# Screening crystals of four elements for a target formation energy

We searched among 9 crystals of four elements for one with a formation energy of -2.36 eV/atom, within 0.09 eV/atom, calculating the formation energy with PBE in the unnamed code for one candidate at a time.

The table below lists the mean nearest-neighbour distance of each candidate, as known from earlier calculations.

\begin{tabular}{lr}
\hline
candidate & mean nearest-neighbour distance (Å) \\
\hline
Nb3SiC2N2 (P-6m2) & 2.1405 \\
Zr2HfTiN4 (P2/m) & 2.2209 \\
Hf2SiSnO8 (I-4m2) & 1.8530 \\
MgCd2Se2S (I-4m2) & 2.5873 \\
CdSnTeS (R3m) & 2.8970 \\
La2NiSiO6 (P-1) & 1.9610 \\
Fe3CoNiPd (Amm2) & 2.5194 \\
Sr2NbBiO6 (Amm2) & 2.0404 \\
SrHf2PbO6 (I-42m) & 2.2064 \\
\hline
\end{tabular}

For crystals of four elements, a larger mean nearest-neighbour distance has mostly been found alongside a higher formation energy in earlier results, which informed the order in which candidates were examined.

The search started with Hf2SiSnO8, whose formation energy comes out as -2.69 eV/atom. As the value lies below the target, the search continued with La2NiSiO6, which has a larger mean nearest-neighbour distance of 1.9610 Å and gives -2.67 eV/atom. The value falls short of the target, and we therefore selected Sr2NbBiO6, whose mean nearest-neighbour distance of 2.0404 Å is larger. Its calculation gives -2.42 eV/atom. With agreement within the tolerance, this crystal is the one sought, found after three runs.